## Search among crystals of four elements by band gap

Among 10 crystals of four elements, a crystal with a band gap of 1.0 eV within 0.1 eV is sought. The band gap is calculated for one candidate at a time, with PBE0 in PySCF. The calculations were performed on structures relaxed in advance with PBE.

The mean atomic mass is already known for each candidate and is listed below.

| candidate | structure | mean atomic mass (u) |
|---|---|---|
| ZnCdSeS | P3m1 | 72.21 |
| In3SbAsP | P3m1 | 95.35 |
| AlInAsP | Pmm2 | 61.92 |
| Cd2HgSeS2 | P3m1 | 94.75 |
| ScInPN | P3m1 | 51.19 |
| AlInCdTe4 | I-4 | 109.23 |
| ZnCd2SeS2 | P3m1 | 72.22 |
| AlIn2As2P | I-4m2 | 72.91 |
| YAl2GaN4 | Cmmm | 33.58 |
| BaCu2PI | I4mm | 84.46 |

For crystals of four elements, earlier results indicate that the band gap is mostly smaller where the mean atomic mass is higher. Candidates are chosen accordingly.

For YAl2GaN4, the first candidate, a band gap of 3.7 eV is obtained.

A higher mean atomic mass is sought because the last value is too high. The candidate In3SbAsP (95.35 u) is taken and gives 0.0 eV.

A straight line through the last two results puts the target at a mean atomic mass of about 78.66 u. Of the remaining candidates, AlIn2As2P comes nearest (72.91 u) and gives 1.7 eV.

By linear estimate, the target corresponds to a mean atomic mass of about 82.15 u. The next candidate is therefore BaCu2PI, whose mean atomic mass is 84.46 u. It gives 1.7 eV.

With the result too high, Cd2HgSeS2 is calculated next, as its mean atomic mass of 94.75 u is higher. The value obtained is 1.5 eV.

The search is closed without a match. A mean atomic mass between 94.75 u and 95.35 u is called for by the results and the search rule, but none of the untried candidates lies in that interval. The nearest value was found for Cd2HgSeS2 (1.5 eV).